The question is this. At which pressure does the mean nearest-neighbour distance of SrSc2PbO6 (P4/mmm) reach 2.1868 Å, within 0.0020 Å? Calculations with PBEsol in Quantum ESPRESSO will answer it. Runs are possible at 0, 3, 6 and 9 GPa, and at no other setting.

A first calculation at 0 GPa yields 2.2045 Å. The current value is too high. We recall that pressure usually brings the atoms closer together. This points to 6 GPa as the next setting, and the calculation gives 2.1727 Å. Drawing a straight line through the last two points, we expect the target near 3.3 GPa. The run at 3 GPa, the nearest setting, gives 2.1879 Å. This lies within the tolerance of the target, so the search ends.